Calculations with LDA, performed in CP2K 2026.2, are used to locate the number of layers at which MoSeS (P6_3mc) has a band gap of 0.783 eV, within 0.090 eV. Within this study, a crystal can be computed at 1, 2, 3 and 4 layers only.

The first run, at 1 layer, gives 1.764 eV.

Since the first run already used an extreme setting and its result came out too high, there was no choice about the direction of the next step. That step was 3 layers, with a result of 0.155 eV.

As the target lies between the outcomes at 1 layer and 3 layers, the following calculation is placed at 2 layers, and it returns 0.816 eV.

With this result inside the tolerance, the search is complete after three runs.